Searching films that contain aluminium for a given ionisation energy

Among 9 films that contain aluminium, we look for one with an ionisation energy within 0.060 eV of 4.833 eV. Calculations with RPBE in Quantum ESPRESSO are run for one candidate at a time. The structures used here come from an earlier relaxation with PBEsol.

The table below lists the band gap of every candidate, taken from earlier calculations.

```
candidate       crystal structure                    film  band gap (eV)
AlGaAsN(11-20)               P3m1                   7.0 Å          0.997
Al2O3(11-20)                  R-3                   7.2 Å          3.666
AlGaPN(11-20)                P3m1                   6.9 Å          1.630
AlGa2P3(100)                I-4m2                   7.7 Å          1.334
AlSb(11-20)              wurtzite                  13.1 Å          1.101
Al3GaO6(0001)                   –  9 Å, Ga at the surface          3.994
InAlSb2(11-20)               P3m1                  11.2 Å          0.887
AlGa2AsP2(010)               Imm2                   7.8 Å          1.187
AlInAsP(010)                   Cc                  12.2 Å          1.289
```

Among films that contain aluminium, a larger band gap mostly goes with a higher ionisation energy, according to earlier results. We use this to choose the next candidate.

The first candidate is AlGaAsN(11-20), with an ionisation energy of 4.765 eV. To bring the value up, we pick a crystal whose band gap is larger: AlSb(11-20), at 1.101 eV. The result is 4.821 eV. The search is therefore complete after two runs, and this crystal is the answer.